Here the task is to tune the biaxial strain in the (100) plane until the mean nearest-neighbour distance of Si3Ge3N8 (Pm) is 1.7701 Å, within 0.0004 Å. The runs are done with SevenNet-l3i5 in SevenNet. Keep in mind that runs exist for -1.5, -1, -0.5 and 0 % only.

The calculation at 0 % comes out at 1.7732 Å.

We move to −1 %, since the value so far is too high and stretching a crystal usually moves its atoms apart. This run gives 1.7673 Å.

The linear estimate from the last two runs is about −0.53 %. Of the available settings, −0.5 % is nearest. It gives 1.7702 Å.

This is within the tolerance, so the search ends here.